Which of 9 films that contain silicon has a work function of 6.15 eV, within 0.04 eV? We calculate the work function for one candidate at a time, with LDA in SIESTA 5.4.2.

Here is the mean nearest-neighbour distance of each candidate, as known from earlier calculations.

| candidate | crystal structure | film | mean nearest-neighbour distance (Å) |
|---|---|---|---|
| HfTiNi2Si4(100) | – | 8 Å, Hf at the surface | 2.3755 |
| Zr2NiSi(001) | – | 8 Å, Si at the surface | 2.5167 |
| Cu3Ag3Si2(100) | – | 7 Å, Ag at the surface | 2.4649 |
| TiSiGe(100) | Fdd2 | 3.7 Å | 2.4798 |
| SiC(10-10) | NiAs type | 9.9 Å | 1.9866 |
| TiNiSi2(100) | – | 8 Å, Ti at the surface | 2.3651 |
| BaSi(001) | Cmcm | 4.1 Å | 2.8008 |
| Ti3Si2Ge10(001) | – | 11 Å, Si at the surface | 2.5615 |
| TiSi2(001) | Fddd | 4.3 Å | 2.4684 |

For films that contain silicon, earlier results link the two properties: when the mean nearest-neighbour distance is larger, the work function is mostly smaller. We choose candidates with this in mind. Candidate one is TiNiSi2(100). The calculation gives 4.38 eV. Too low. SiC(10-10) has a smaller mean nearest-neighbour distance, 1.9866 Å. Its result is 6.12 eV. This crystal meets the target. No further calculation is needed.